For Al4As2PN (R3m), I searched for the pressure that gives a mean nearest-neighbour distance of 2.1902 Å within 0.0030 Å, using calculations with GFN1-xTB in tblite 0.8.0. Runs were possible only at 0, 3, 6 and 9 GPa, so I had to choose from these values.

For a starting point I chose 0 GPa. This gave 2.2376 Å. Because pressure usually brings the atoms closer together, and my value was too high, I tried 6 GPa next and obtained 2.1910 Å. I reached the target at 6 GPa with a value of 2.1910 Å, after two runs.